Calculations with PBE, performed in the unnamed code, are used to determine the share of Si replaced by V at which the formation energy of ZrRuSi (P-62m) equals -0.71 eV/atom to within 0.04 eV/atom. Within this study, a crystal can be evaluated at 0, 33.3, 66.7 and 100 % only.

The first run, at 0 %, gives -0.94 eV/atom.

The initial calculation was made at an extreme setting and produced a value below the target. This leaves only settings on one side, and the search proceeds to 33.3 %, for which the result is -0.72 eV/atom. The result lies within the tolerance, so the search is concluded.